We search 9 crystals of space group R-3c for a minimum direct gap of 2.3 eV, within 0.2 eV, calculating one candidate at a time with PW91 in GPAW. The structures used here had been relaxed with PBE in a previous step. Each candidate's mean atomic mass is known beforehand and is given here.

<table>
<tr><th>candidate</th><th>mean atomic mass (u)</th></tr>
<tr><td>LaCrO3</td><td>48</td></tr>
<tr><td>LiNbO3</td><td>30</td></tr>
<tr><td>LiBiO3</td><td>53</td></tr>
<tr><td>LaFeO3</td><td>49</td></tr>
<tr><td>Al2O3</td><td>20</td></tr>
<tr><td>Y2O3</td><td>45</td></tr>
<tr><td>Ga2S3</td><td>47</td></tr>
<tr><td>ScInSe3</td><td>79</td></tr>
<tr><td>In2O3</td><td>56</td></tr>
</table>

Among crystals of space group R-3c, a higher mean atomic mass has mostly gone with a smaller minimum direct gap in earlier results, and the search uses this as a guide.

Starting with Ga2S3, the result is 0.4 eV. Being below the target, this calls for a lower mean atomic mass. LiNbO3, at 30 u, gives 2.3 eV. The crystal matches the target value 2.3 eV within the tolerance, which ends the search.